Among 13 crystals that contain lithium, we look for one whose minimum direct gap comes to 1.852 eV, with a tolerance of 0.200 eV. We compute the minimum direct gap candidate by candidate, using PBEsol+D3(BJ) in GPAW.

Earlier calculations supply the volume per atom for all candidates, and I list them here.

| candidate | structure | volume per atom (Å³) |
|---|---|---|
| LiICl2 | R-3m | 28.756 |
| Li2S | Pnma | 13.422 |
| Li2Ga2TeS3 | C2 | 21.225 |
| LiAlO2 | R-3m | 7.964 |
| LiGaC | half-Heusler | 10.033 |
| LiInC | half-Heusler | 12.395 |
| Li6NCl3 | P-3m1 | 13.435 |
| LiH | rock salt | 7.482 |
| Li2Ga2TeSe3 | C2 | 23.637 |
| KLiSnN2 | P-4m2 | 16.409 |
| Li2S | antifluorite | 14.556 |
| LiF | rock salt | 8.012 |
| LiAlC | half-Heusler | 9.586 |

The choice follows a trend from earlier results. In crystals that contain lithium, the minimum direct gap is mostly smaller when the volume per atom is larger. We start with LiF, whose minimum direct gap comes out at 9.087 eV. This is above the target, so we pick a crystal with a larger volume per atom next: LiICl2, with a volume per atom of 28.756 Å³. It gives 1.877 eV. That is close enough to 1.852 eV, and the search ends with this crystal.